### Finding the biaxial strain in the (100) plane that gives Pt4SiGe3 (Pm) a target strain normal to the plane

The strain normal to the plane of Pt4SiGe3 (Pm) depends on the biaxial strain in the (100) plane, and the task is to find the setting at which it equals 1.296 % within 0.200 %. All calculations use MACE-MPA-0 in MACE 0.3.16. The calculations are possible at the settings -2, -1, +1 and +2 % and at no others.

At -2 %, the first run gives a value of 2.621 %. So far the value is too high. Since a crystal that is stretched in a plane usually gets thinner across it, the next setting should lie on the side that corrects this, and +1 % was chosen. It gave -1.065 %. A linear estimate from the last two points puts the target at roughly -0.9 %. The next run is therefore made at -1 %, the nearest available setting, and gives 1.224 %. This result lies close enough to the target, so no further runs are needed.